The aim is to identify, among 9 crystals that contain iron, a crystal whose volume per atom is 9.07 Å³ within 0.30 Å³. Candidates are calculated sequentially with rev-vdW-DF2, using VASP.

For each candidate, the mean atomic mass is known in advance. The values are as follows.

| candidate | mean atomic mass (u) |
|---|---|
| Sr2FeClO3 (P4/nmm) | 45 |
| MnFeP2S6 (C2) | 37 |
| FeBPN (P-6m2) | 28 |
| FeNiSe2 (P-4m2) | 68 |
| FeCoPBr (Pmm2) | 56 |
| MnFeAsCl (Pmm2) | 55 |
| MnFeBr6 (R3) | 74 |
| VFeS2F2 (Pmm2) | 35 |
| FeB2N3 (R32) | 20 |

Earlier results show that for crystals that contain iron the volume per atom is mostly larger when the mean atomic mass is higher. The choice of candidates follows this trend.

1. The first calculation, for MnFeBr6, gives 26.37 Å³.
2. Since the value exceeds the target, the search moves to a lower mean atomic mass and takes FeBPN (28 u). Its result is 11.74 Å³.
3. A linear estimate from the last two results puts the target near a mean atomic mass of 20 u. The nearest remaining candidate is FeB2N3 (20 u), which yields 8.98 Å³.

This meets the target within the tolerance, and the crystal sought is thus identified.